Here we search among crystals. There are 8 crystals of space group R3c that contain sulfur to choose from. We want a maximum zone-centre phonon frequency without LO shift of 318.6 cm⁻¹ (within 2.0 cm⁻¹). Each calculation uses UPET with PET-OMAD-S and covers one candidate. Each candidate's mean atomic mass is known in advance. The table gives it:

| candidate | mean atomic mass (u) |
|---|---|
| In3SbS3 | 80 |
| K3SbS3 | 48 |
| Na3SbS3 | 41 |
| Li3SbS3 | 34 |
| GaBiS3 | 75 |
| LiSbS3 | 45 |
| InBiS3 | 84 |
| GaInS3 | 56 |

For crystals of space group R3c that contain sulfur, past results show a trend. When the mean atomic mass is higher, the maximum zone-centre phonon frequency without LO shift is mostly lower. We let this guide the search.

First up: Li3SbS3. We get a maximum zone-centre phonon frequency without LO shift of 419.4 cm⁻¹. Too high, so the next pick has a higher mean atomic mass. That is In3SbS3, at 80 u, and it comes out at 302.1 cm⁻¹. A linear estimate from the last two results points to a mean atomic mass near 74 u. The closest remaining candidate is GaBiS3, with 75 u. Its result is 317.9 cm⁻¹. This crystal meets the target, 318.6 cm⁻¹, and we stop after three runs.